For Ga8As7P (Cm), we look for the share of Ga replaced by Al that gives an effective hole mass of 0.10 mₑ, accepting a deviation of 0.01 mₑ. The runs are done with CP2K 2026.2 at the PBE level. No settings other than 25, 62.5, 75 and 100 % can be used for a run.

Run 1 is made at 100 %. Result: 0.24 mₑ.

Because the opening run was made at an extreme setting and already gave a value that is too high, the search can only move in one direction. We continue with 62.5 %, which yields 0.18 mₑ.

From a linear estimate through the two most recent runs, the target should lie at about 13 %. The next run is at 25 %, the nearest available setting, and gives 0.11 mₑ.

Since this value is within the tolerance, we stop here, after three runs.